Target band gap: a search among crystals of space group R-3

The aim is to find, among 14 crystals of space group R-3, one with a band gap of 2.1 eV within 0.2 eV. Candidates are calculated one by one using PBE in Quantum ESPRESSO.

The candidates and their formation energy, as found in earlier calculations, are as follows.

| candidate | formation energy (eV/atom) |
|---|---|
| TaPb2BiO6 | −1.736 |
| ZnSiCl6 | −0.947 |
| La2YGaO6 | −3.013 |
| La2ScAlO6 | −3.382 |
| La3YO6 | −3.451 |
| Li2MgC2O6 | −1.971 |
| CoCu5Sn6 | −0.020 |
| LiNbO3 | −2.568 |
| La2ZnNiSe6 | −1.068 |
| La2ZnNiO6 | −2.240 |
| In7CCl12 | −0.730 |
| La2ZnNiS6 | −1.175 |
| RbAgC2N2 | −0.053 |
| MgRuO3 | −1.592 |

Earlier results for crystals of space group R-3 show that those with a higher formation energy mostly have a smaller band gap, and this guides the choice of the next candidate. The search starts with La2ZnNiSe6. Its band gap comes out at 0.0 eV. The result lies below the target. We therefore move to a lower formation energy and try LiNbO3 (−2.568 eV/atom), which gives 4.0 eV. Drawing a straight line through the two most recent results points to a formation energy near −1.856 eV/atom. We therefore try Li2MgC2O6 (−1.971 eV/atom) and obtain 4.6 eV. Unexpectedly, Li2MgC2O6 moves the result away from the target, indicating that more than the formation energy is at work. Further candidates are therefore calculated. Since the value is too high, La2ZnNiS6 is tried next because of its higher formation energy of −1.175 eV/atom. Its result is 0.0 eV. The last two results, joined by a straight line, indicate a formation energy of around −1.538 eV/atom. The closest candidate still available is MgRuO3 (−1.592 eV/atom). Its result is 0.0 eV. The last result is short of the target, so the search moves to TaPb2BiO6, which has a lower formation energy (−1.736 eV/atom). It returns 2.0 eV. This crystal meets the target of 2.1 eV, which concludes the search after six runs.